The aim is to find, among 11 crystals of the NiAs type, one with a minimum optical phonon frequency of 49 cm⁻¹, within a tolerance of 5 cm⁻¹. The calculations use PET-MAD-S 1.6 in UPET and are done one candidate at a time. For all candidates the mean atomic mass is already known. It is listed here.

| candidate | mean atomic mass (u) |
|---|---|
| AuSn | 158 |
| PtSb | 158 |
| NbN | 53 |
| NbTe | 110 |
| AlSn | 73 |
| NbSe | 86 |
| PtGe | 134 |
| HfN | 96 |
| TiN | 31 |
| CuSn | 91 |
| SnPb | 163 |

In earlier results for crystals of the NiAs type, the minimum optical phonon frequency was mostly lower when the mean atomic mass was higher. The next candidate is chosen with this in mind.

We start with NbN. Its minimum optical phonon frequency is 175 cm⁻¹. Since the result exceeds the target, the next choice is PtGe, whose mean atomic mass of 134 u is higher. It yields 66 cm⁻¹. The result lies above the target, so the search moves to a higher mean atomic mass. AuSn, at 158 u, gives 47 cm⁻¹. This crystal meets the target of 49 cm⁻¹, and the search stops after three runs.